### A target mean nearest-neighbour distance among crystals that contain zirconium

We look among 10 crystals that contain zirconium for one whose mean nearest-neighbour distance is 2.19 Å, to within 0.04 Å. Each candidate is calculated separately with PBE in CP2K 2026.2.

The mean atomic mass is known for all candidates. Here it is:

```
candidate	structure	mean atomic mass (u)
ZrTiGe2	P2/m	71.09
Zr3Ti5Si8	Pmm2	46.11
Zr2TaC3	P-6m2	66.57
ZrNb3	Cmmm	92.49
Sr2ZrPbO6	P4mm	56.97
ZrNbGe2O8	I-4m2	38.12
ZrHf2SiO8	I-4m2	50.36
ZrSi2GeO8	Pm	29.00
ZrRh	CsCl type	97.07
ZrHf3Si2N2	Pm	88.86
```

The choice is guided by earlier results for crystals that contain zirconium, in which a higher mean atomic mass mostly meant a larger mean nearest-neighbour distance.

The first crystal calculated is ZrHf2SiO8. Result: 1.85 Å.

Too low, so we go to a higher mean atomic mass: ZrTiGe2 (71.09 u), which gives 2.68 Å.

Join the last two results with a straight line and the target falls at a mean atomic mass near 58.85 u. We take Sr2ZrPbO6, with 56.97 u, and get 2.21 Å.

That matches the target of 2.19 Å, so this crystal is the one, found after three runs.